Search for the pressure that gives InP (zinc blende) a target lattice thermal conductivity at 300 K

Sought: the pressure at which the lattice thermal conductivity at 300 K of InP (zinc blende) reaches 61 W/(m K), within 1 W/(m K). This is answered by calculations with PET-MAD-S 1.6 in UPET. Only the settings 0, 2, 4 and 6 GPa can be used for runs.

The first run is made at 0 GPa. Result: 71 W/(m K).

An extreme setting was used first and produced a result above the target. Only one side of the range is left to search. 4 GPa gave 61 W/(m K). This result lies within the tolerance, so no further runs are needed. Total: two runs.